### What shear strain between [11-20] and [1-100] gives SiC (P6_3mc) the mean nearest-neighbour distance we want?

We want the shear strain between [11-20] and [1-100] at which SiC (P6_3mc) has a mean nearest-neighbour distance of 1.8888 Å, to within 0.0004 Å, and we find it with CHGNet 0.3.0 calculations in the chgnet package. The choice is limited to the settings that can actually be calculated, namely 0, +2.25, +4.5 and +6.75 %.

A first calculation at 0 % yields 1.8947 Å.

The opening run sat at one end of the range of settings, and its value was too high. With only one direction left to explore, we move to +4.5 %, which produces 1.8889 Å.

With this result inside the tolerance, the search is complete after two runs.